### Band gap of HfS2 (CdI2 type) as a function of biaxial strain in the (0001) plane

Target: a band gap of 0.630 eV (tolerance 0.006 eV) for HfS2 (CdI2 type), adjusted through the biaxial strain in the (0001) plane. Method: LDA, PySCF. The structures used in these calculations had previously been relaxed with PBE+D3(BJ). Within this data set, the setting takes the values -1.5, -1, -0.5 and 0 % only.

The initial calculation at -0.5 % yields 0.680 eV.

This is above the target. A single run does not show which direction to take, so a second run was made at -1 %, giving 0.650 eV.

Drawing a straight line through the last two points places the target at about -1.33 %. The run at -1.5 %, the nearest available setting, gives 0.618 eV.

The results at the neighbouring settings -1.5 % and -1 % enclose the target of 0.630 eV, and both miss it by more than the tolerance. The closest value, 0.618 eV, belongs to -1.5 %. Linear interpolation places the target near -1.31 %.